I want to know at what biaxial strain in the (001) plane the density of SiGeC14 (Imm2) comes to 4.02 g/cm³, within 0.01 g/cm³, and I determine this from PBE calculations run in Quantum ESPRESSO 7.5. Runs are available only at -1.5, 0, +1.5 and +3 %.

A first calculation at 0 % yields 3.92 g/cm³. The value so far is too low. Since stretching a crystal usually lowers its density, I moved to -1.5 %, which gave 4.02 g/cm³. This value is acceptable, and I stopped the search.